## Picking out one of the crystals that contain zinc by its maximum zone-centre phonon frequency without LO shift

We're looking among 15 crystals that contain zinc for one with a maximum zone-centre phonon frequency without LO shift of 909.6 cm⁻¹, to within 10.0 cm⁻¹. We work through them one by one, using PET-MAD-S 1.6 in UPET.

Here is the mean nearest-neighbour distance of each candidate, from earlier calculations:

| candidate | structure | mean nearest-neighbour distance (Å) |
|---|---|---|
| ZnSiN2 | P2_1/c | 1.797 |
| ZnCdHgS3 | P3m1 | 2.440 |
| Zn2Au | I4/mmm | 2.726 |
| CaZnCdSb2 | P3m1 | 2.873 |
| Zn2Cd2TeSe2S | P3m1 | 2.506 |
| ZnCdTeSe | R3m | 2.556 |
| ZnSn2F6 | Immm | 2.116 |
| Zn3Pb2Te4Se | Imm2 | 2.752 |
| TiZn | CsCl type | 2.710 |
| ZnSn4Te4Se | I4mm | 2.944 |
| ZnPd | CsCl type | 2.626 |
| ZnCd4Te5 | R3m | 2.778 |
| ZnAl4Pd | R-3m | 2.531 |
| CaZn2Cu3 | Cmmm | 2.581 |
| ZnCu2GeS4 | Ama2 | 2.253 |

Looking at earlier results for crystals that contain zinc, we see that a larger mean nearest-neighbour distance usually comes with a lower maximum zone-centre phonon frequency without LO shift. That tells us where to look.

Our first calculation is for ZnSn2F6, and it gives 441.1 cm⁻¹. This is too low. A crystal with a smaller mean nearest-neighbour distance is next. This is ZnSiN2, with a mean nearest-neighbour distance of 1.797 Å. It gives 914.6 cm⁻¹. This crystal fits, and the search ends after two runs.